Which of 11 crystals that contain phosphorus has an effective electron mass of 0.460 mₑ, within 0.050 mₑ? Calculations in GPAW 26.7.0 with local orbitals with PBEsol answer this, one candidate after another.

The table below gives the band gap for each candidate. These values come from earlier calculations.

\begin{tabular}{lr}
\hline
candidate & band gap (eV) \\
\hline
AlIn2As2P (P3m1) & 0.50 \\
In4AsP3 (I-42m) & 0.35 \\
Al2AsP (R3m) & 1.28 \\
Zn3Al3As2PS3 (Cm) & 1.46 \\
Au5PS4Cl2 (Cm) & 1.26 \\
AuSbP2O7 (C2) & 1.88 \\
AlIn2AsP2 (I-4m2) & 0.89 \\
ZnSiSbP (I2\_12\_12\_1) & 0.40 \\
Ge2PNO (Cc) & 2.20 \\
AuBiP2O7 (C2) & 3.06 \\
VPO5 (C2/m) & 1.58 \\
\hline
\end{tabular}

Among crystals that contain phosphorus, a larger band gap mostly goes with a larger effective electron mass. Earlier results show this. We use it to choose the next candidate.

The first candidate is AlIn2As2P. Its effective electron mass comes out at 0.044 mₑ. The value lies below the target. So the next candidate should have a larger band gap. We take AlIn2AsP2, whose band gap is 0.89 eV. The result is 0.079 mₑ. The result is too low. The search moves to a larger band gap. The next candidate is Au5PS4Cl2, at 1.26 eV. It yields 0.430 mₑ. The value meets the target of 0.460 mₑ. The search ends with this crystal.